The target is a density of 5.244 g/cm³ for TiSe2 (CdI2 type), with a tolerance of 0.030 g/cm³. We vary the pressure and compute each setting with optB88-vdW in CP2K. The setup permits runs at 0, 1.5, 3 and 6 GPa. No intermediate or further settings enter the calculation.

We start at 0 GPa and obtain 5.043 g/cm³.

The current value is too low. Since pressure raises the density, the search moves to 1.5 GPa, which gives 5.254 g/cm³.

This is close enough to the target of 5.244 g/cm³, and the protocol ends after two runs.